The formation energy of crystals of space group Fm-3m: finding a suitable crystal

Which of 13 crystals of space group Fm-3m has a formation energy of -0.3128 eV/atom, within 0.0500 eV/atom? To answer this, we calculate the formation energy of one candidate after another with PET-OMat-S in UPET.

Earlier work has established the volume per atom of all candidates. The values are as follows.

```
candidate  volume per atom (Å³)
Ba2BiSbS6                 27.75
TaW3                      16.58
Sr2ZnWS6                  22.45
Li7Mo                     17.97
Y2Sc6CN                   20.60
Cu3Si                     12.05
Zr2Ga6C                   16.62
ThB12                      8.43
K2ScAuCl6                 28.41
LiPt7                     15.11
ThC12                      7.64
Sc6TlSnB2                 20.39
GaCu7                     12.18
```

Earlier results for crystals of space group Fm-3m show that those with a larger volume per atom mostly have a lower formation energy. This guides the choice of the next candidate.

Starting with Li7Mo, we obtain 0.3698 eV/atom. Since the value is too high, the next candidate should have a larger volume per atom. We choose Y2Sc6CN (20.60 Å³), which gives -0.3293 eV/atom. The result matches the target of -0.3128 eV/atom within the tolerance, so this is the crystal we were looking for.